Which of 12 crystals of space group R-3 that contain oxygen has a density of 4.12 g/cm³, within 0.10 g/cm³? The density is calculated for one candidate at a time with PBEsol in SIESTA. The mean atomic mass of each candidate is already known and is listed below.

| candidate | mean atomic mass (u) |
|---|---|
| Ca2ScBiO6 | 43.01 |
| Sr2LaTaO6 | 59.11 |
| La2AlGaO6 | 47.05 |
| MgFeO3 | 25.63 |
| CoNiO3 | 33.12 |
| La2MgGeO6 | 47.07 |
| SiSn3O8 | 42.68 |
| NaBiO3 | 55.99 |
| Li8HfO6 | 22.00 |
| Li16Nb2N8O | 15.74 |
| Sr2TaAlO6 | 47.92 |
| La2MgSiO6 | 42.62 |

The choice of the next candidate follows a tendency seen in earlier results for crystals of space group R-3 that contain oxygen, where a higher mean atomic mass mostly goes with a higher density. A first calculation for CoNiO3 yields 6.37 g/cm³. With the result above the target, we continue with Li8HfO6, whose mean atomic mass is lower at 22.00 u. It gives 4.10 g/cm³. No further crystals need to be examined, since this one meets the target within the tolerance.